**Finding the pressure that gives RuP2 (Pnnm) a chosen mean nearest-neighbour distance**

The aim is to find the pressure that gives RuP2 (Pnnm) a mean nearest-neighbour distance of 2.256 Å, to within 0.002 Å. Runs with PBE in the unnamed code settle the question. Runs are available only at the following settings: 0, 4, 8 and 12 GPa.

The search starts at 0 GPa, which gives 2.287 Å. So far the result is too high. It is known that pressure usually brings the atoms closer together, which points the search toward 8 GPa. That run gives 2.256 Å. This is close enough to 2.256 Å, so no further runs are needed.